# Using the pressure to reach a target density for Li2Nb4O11 (C2/m)

The task: find the pressure at which Li2Nb4O11 (C2/m) has a density of 4.53 g/cm³, give or take 0.04 g/cm³. Calculations with PBE+D3(BJ), run in the unnamed code, will answer it. In this tutorial, the only settings we can run are 0, 3, 6, 9 and 12 GPa.

Our first try is at 9 GPa, and it gives 4.67 g/cm³. So far the value is too high. Since pressure raises the density, the next setting should lie on the side this points to, so we try 6 GPa. It gives 4.52 g/cm³. Since this lies within the tolerance, no further runs are needed.